Which of 12 crystals that contain copper has a Fermi velocity of 3.42 ×10⁵ m/s, within 0.30 ×10⁵ m/s? We calculate the Fermi velocity candidate by candidate with vdW-DF-C09 in SIESTA 5.4.2. The following table gives the volume per atom of the candidates, as obtained in earlier calculations.

```
candidate         volume per atom (Å³)
NiCu (Cmmm)                       10.9
CoCuAuSn (P3m1)                   16.6
InCuPt2 (P4/mmm)                  15.4
Al2Cu (P4/mmm)                    16.3
InCuAu2 (P4/mmm)                  16.9
Co2NiCu (Pmm2)                    10.7
CoCuSnBi (P3m1)                   18.5
InCuPb2 (P4/mmm)                  24.3
CdCuO2 (P4/mmm)                   11.4
CoCuPdSn (P3m1)                   15.9
Hf2Cu (I4/mmm)                    18.0
CuO (wurtzite)                    11.1
```

The choice follows a trend seen in earlier results for crystals that contain copper. Those with a larger volume per atom mostly also have a higher Fermi velocity. The first candidate is Hf2Cu, and its Fermi velocity comes out as 4.08 ×10⁵ m/s. To lower the result, we pick InCuAu2, whose volume per atom is smaller at 16.9 Å³. The calculation gives 12.11 ×10⁵ m/s. With InCuAu2 we move away from the target despite its volume per atom. We keep searching. To lower the result, we pick Co2NiCu, whose volume per atom is smaller at 10.7 Å³. The calculation gives 2.48 ×10⁵ m/s. A straight line through the two latest results points to a volume per atom near 11.3 Å³. Of the candidates left, CdCuO2 (11.4 Å³) fits best. It gives 5.87 ×10⁵ m/s. This is too high, so we take a crystal with a smaller volume per atom next: NiCu, whose volume per atom is 10.9 Å³. It gives 3.25 ×10⁵ m/s. That is within the tolerance, so the search has found its crystal.